Problem: at which strain along [0001] under uniaxial stress does the volume per atom of AuSn (NiAs type) reach 22.370 Å³, within 0.010 Å³? We answer this with PBEsol calculations in VASP. Calculations are available only at the following settings: -1.5, -0.75, 0, +0.75 and +1.5 %.

The first run, at 0 %, gives 22.515 Å³. So far the result is too high. We know that stretching a crystal usually gives it more volume. Following that, the next run uses -0.75 % and yields 22.446 Å³.

The linear estimate from the last two runs is about -1.58 %. Taking the nearest setting, -1.5 %, we find 22.376 Å³. Since this result is within the tolerance of the target, no further run is needed.